We look for a Young's modulus of 106.78 GPa, within 9.00 GPa, among 9 crystals that contain aluminium. The Young's modulus is calculated with PBE in VASP 6.6.1, one candidate at a time.

We already know the formation energy of each candidate from earlier calculations:

```
candidate   structure  formation energy (eV/atom)
Al2GaInSb4      P-4m2                      -0.142
Al3Ga2InP6       P31m                      -0.483
Sc2AlGaN4          Cm                      -1.176
Al5GaN6            R3                      -1.252
Al4BiSb3        P-4m2                      -0.100
AlFe2W         I4/mmm                      -0.235
ScAl5N6          P31m                      -1.426
Al3P2N           P3m1                      -0.593
Al6Sb3As2P         Cm                      -0.295
```

Earlier results give us a rule of thumb for crystals that contain aluminium. When the formation energy is higher, the Young's modulus is mostly lower. This guides which candidate we try.

First candidate: Al2GaInSb4. Its Young's modulus is 65.61 GPa. That is too low. So next we pick a crystal with a lower formation energy: Al6Sb3As2P, at -0.295 eV/atom. It gives 85.01 GPa. A linear estimate through the last two points gives a formation energy of about -0.467 eV/atom. Among the remaining crystals, Al3Ga2InP6 is nearest (-0.483 eV/atom). We get 111.21 GPa. It meets the target within the tolerance. We have found our crystal.